Here the search runs over 14 crystals of space group P4/nmm, seeking a mean nearest-neighbour distance of 2.692 Å within 0.030 Å. We compute one candidate at a time, with PBEsol in the unnamed code. For each candidate the mean atomic mass is known in advance, as shown in the following table.

| candidate | mean atomic mass (u) |
|---|---|
| Zr2CN | 52 |
| BaGa2 | 92 |
| CdAuSb | 144 |
| YMnC | 52 |
| LaGaRu | 103 |
| CuPbTe2 | 131 |
| InAgSe2 | 95 |
| TiMnCo4Sn2 | 72 |
| ZrAu | 144 |
| RuWN | 100 |
| LaFeSi | 74 |
| InSb | 118 |
| AgPt | 151 |
| LiMgBi | 80 |

In earlier results for crystals of space group P4/nmm, candidates with a higher mean atomic mass have mostly had a larger mean nearest-neighbour distance, which points the search in a useful direction.

For the first candidate, AgPt, the calculation gives 2.772 Å.

Too high. The next candidate, CdAuSb, has a lower mean atomic mass (144 u) and gives 2.820 Å.

Here the rule of thumb fails, since CdAuSb moves the result away from the target. We bear in mind that the mean atomic mass is not all that counts and continue. To bring the value down, we pick CuPbTe2, whose mean atomic mass of 131 u is lower. This yields 2.708 Å.

This result is within the tolerance of the target value, so the search stops, having needed three runs.